# Tuning the mean nearest-neighbour distance of HgAsI2N (Amm2) by pressure

We want the pressure that brings the mean nearest-neighbour distance of HgAsI2N (Amm2) to 2.2942 Å, give or take 0.0010 Å. Calculations with rev-vdW-DF2, run in VASP, are used to find it. Only 0, 1.5, 3 and 6 GPa are on offer as run settings.

We begin at 6 GPa, which gives 2.2829 Å.

Because pressure usually brings the atoms closer together, and the current value is too low, 1.5 GPa is the setting to try next. It gives 2.2960 Å.

Since the results at 1.5 GPa and 6 GPa bracket the target, we try 3 GPa, which lies between them, and get 2.2909 Å.

Closing this one unmatched. 1.5 GPa is the closest result (2.2960 Å), but like its neighbour it sits outside the tolerance. Since 2.2942 Å lies between the results for 1.5 GPa and 3 GPa, a straight-line estimate puts it at about 2.0 GPa.